For SnPb4SeS4 (R3m), the goal is a mean nearest-neighbour distance of 2.92 Å within 0.01 Å, and the biaxial strain in the (11-20) plane that gives it is sought through PBE calculations in VASP. Runs are possible at -2.4, -1.6, -0.8 and 0 % only, so the answer has to be one of these settings.

At 0 %, the first run yields 2.99 Å. So far the result is too high, and because stretching a crystal usually moves its atoms apart, the search moves to -1.6 %. There the calculation gives 2.94 Å. Linear estimation from the last two runs gives about -2.24 %. At -2.4 %, the closest setting available, the result is 2.92 Å. Here the target of 2.92 Å is met within the tolerance, after three runs in total.